**Memo: Fermi velocity requirement and candidate selection among crystals that contain germanium**

Question: which of 10 crystals that contain germanium has a Fermi velocity of 2.0 ×10⁵ m/s, within 0.1 ×10⁵ m/s? The Fermi velocity is calculated for one candidate at a time with PBEsol in GPAW.

For each candidate, the mean nearest-neighbour distance is already known from earlier calculations:

| candidate | structure | mean nearest-neighbour distance (Å) |
|---|---|---|
| Ta2GeTe | Imm2 | 2.6575 |
| NbCrGe | P3m1 | 2.5269 |
| FeGe | zinc blende | 2.3097 |
| MnNiPtGe | F-43m | 2.5881 |
| NiRuGe2 | P4/mmm | 2.5512 |
| CaAlGe | P-6m2 | 2.7189 |
| GeSn2C | P-4m2 | 2.3479 |
| BaGe2 | CdI2 type | 2.8271 |
| ZrMoGe2 | R-3m | 2.5845 |
| Ni2AuGe | Heusler | 2.5698 |

As earlier results for crystals that contain germanium show, a larger mean nearest-neighbour distance usually means a higher Fermi velocity. Candidates are chosen with this in mind.

1. Starting with MnNiPtGe gives a Fermi velocity of 4.6 ×10⁵ m/s.
2. Next, FeGe, picked for its smaller mean nearest-neighbour distance of 2.3097 Å because the last value was too high. It returns 2.0 ×10⁵ m/s.

That matches the target of 2.0 ×10⁵ m/s, and the search ends after two runs.